# Screening crystals of four elements for a given estimated Vickers hardness

Using PET-OMAD-S in UPET, we calculate the estimated Vickers hardness of 13 crystals of four elements one by one until a value of 3.95 GPa, within 0.30 GPa, is found. For each candidate, the bulk modulus from earlier calculations is given below.

| candidate | bulk modulus (GPa) |
|---|---|
| AlInB4Sb6 (Cm) | 72.85 |
| Al3GaIn4N8 (P3m1) | 157.22 |
| Al5GaPN5 (P3m1) | 162.31 |
| Al3GaSb3P (Pm) | 56.08 |
| GaIn4BP6 (Cm) | 74.09 |
| AlGa3Sb3P (Pm) | 54.50 |
| Al2In2SbP3 (Cmm2) | 64.69 |
| Al2In2As3P (Pmm2) | 63.35 |
| In4Sb2AsP (Cm) | 48.46 |
| AlGaIn2As4 (P3m1) | 58.90 |
| In6SbAs3P2 (Cm) | 53.93 |
| Ga4In3Sb2As5 (R3m) | 51.70 |
| Al2InAsP2 (Cm) | 71.67 |

Among crystals of four elements, a higher bulk modulus mostly goes with a higher estimated Vickers hardness, according to earlier results. The search uses this trend.

The calculation begins with AlGa3Sb3P and yields 4.30 GPa.

To lower the result, we select In4Sb2AsP, with a lower bulk modulus of 48.46 GPa. Its value is 3.28 GPa.

The value is too low. We therefore turn to In6SbAs3P2, whose bulk modulus is higher at 53.93 GPa, and obtain 3.75 GPa.

The search is thus complete after three runs, with this crystal as the result.